The question is which of 14 nitrogen-doped crystals that contain oxygen has a substitution energy of 2.4 eV, within 0.1 eV. We calculate the substitution energy with LDA in VASP 6.6.1, one candidate at a time. Below are the values of distance to the site's neighbours for all candidates, as obtained in earlier calculations.

| candidate | crystal structure | defect | mean distance to neighbours (Å) |
|---|---|---|---|
| Ba2SrSn3O9 | P-3m1 | N-doped, cell of 30 atoms | 2.065 |
| MgSiO3 | C2/m | N-doped, cell of 30 atoms | 1.687 |
| Mg7ZnO8 | Cmmm | N-doped, cell of 32 atoms | 2.075 |
| FeH2SO5 | C2/c | N-doped, cell of 36 atoms | 1.037 |
| La3YO6 | P3m1 | N-doped, cell of 30 atoms | 2.690 |
| Zr3HfO8 | Pmm2 | N-doped, cell of 24 atoms | 2.422 |
| ZrHfTi2O8 | Cmm2 | N-doped, cell of 24 atoms | 2.044 |
| Na2SiO3 | Cmc2_1 | N-doped, cell of 36 atoms | 1.709 |
| VO2 | P4_2/mnm | N-doped, cell of 24 atoms | 1.839 |
| SrCaO2 | R-3m | N-doped, cell of 28 atoms | 2.492 |
| CaHf2O5 | Cmcm | N-doped, cell of 32 atoms | 2.241 |
| Rb3TaO8 | I-42m | N-doped, cell of 24 atoms | 1.368 |
| TaNbO5 | Pm | N-doped, cell of 28 atoms | 1.974 |
| CuO | P4_2/mmc | N-doped, cell of 32 atoms | 1.871 |

A useful guide comes from earlier results for nitrogen-doped crystals that contain oxygen: where the distance to the site's neighbours is larger, the substitution energy is mostly higher as well.

Our first calculation was for N-doped Rb3TaO8. Its substitution energy is 3.0 eV.

The target lies lower, so we went to a crystal with a smaller distance to the site's neighbours: N-doped FeH2SO5, at 1.037 Å, which gives 2.4 eV.

That matches the target of 2.4 eV within the tolerance, and the search ends after two runs.